You want to know what biaxial strain in the (001) plane brings the density of Ti3CN2 (P2_1/m) to 5.521 g/cm³, give or take 0.010 g/cm³. I find out with GFN1-xTB in tblite 0.8.0. I can run the calculations at -3, -2, -1 and 0 % and at no other settings.

The first run, at 0 %, gives 5.394 g/cm³. The value so far is too low. Since stretching a crystal usually lowers its density, I move to -2 %, which gives 5.524 g/cm³. That result is close enough to 5.521 g/cm³, and the search ends after two runs. By interpolation between the runs, the value would be exactly 5.521 g/cm³ at about -1.95 %.